A search was made among 11 crystals of space group R3m for a longitudinal speed of sound of 3.7 km/s, within 0.2 km/s, with each candidate calculated in turn using MACE-MPA-0 in MACE.

For each candidate, the volume per atom obtained in earlier calculations is listed in the table that follows.

```
candidate,volume per atom (Å³)
Ti4VCN4,9.5
Al5As4P,22.8
ZnCuTeS,23.1
InBAsN,15.4
CuGeBiSe,26.7
LaCeZn17,16.6
Cd2Hg2SeS3,27.7
In7As6P,29.2
AlAgTe2,32.0
MoSiC2,11.7
Mg6CdTe5Se2,32.5
```

Among crystals of space group R3m, a larger volume per atom had been found mostly to go with a lower longitudinal speed of sound in earlier results. The search made use of this trend. Cd2Hg2SeS3 was calculated first, and its longitudinal speed of sound was found to be 3.3 km/s. To raise the result, a candidate with a smaller volume per atom was selected, namely CuGeBiSe (26.7 Å³). It gave 3.2 km/s. Against the expected tendency, CuGeBiSe gave a value further from the target, so the volume per atom could not account for everything. Being too low, the result led to the choice of ZnCuTeS, a crystal with a smaller volume per atom of 23.1 Å³, which yielded 3.7 km/s. This result identified the crystal that had been sought, after three runs.